For Na2BiSbO6 (R3), I searched for the biaxial strain in the (0001) plane that gives a mean nearest-neighbour distance of 2.0970 Å, within 0.0010 Å. The runs used MACE-MPA-0 in MACE. Any run would have to use one of -1, 0, +1 and +2 %.

I started at 0 %. That gives 2.1042 Å. The current value is too high. The relevant fact here is that stretching a crystal usually moves its atoms apart. Following it, the next setting is -1 %. That run gives 2.0965 Å.

That result meets the target within the tolerance. No further runs are needed. By interpolation between the runs, 2.0970 Å falls at about -0.94 %.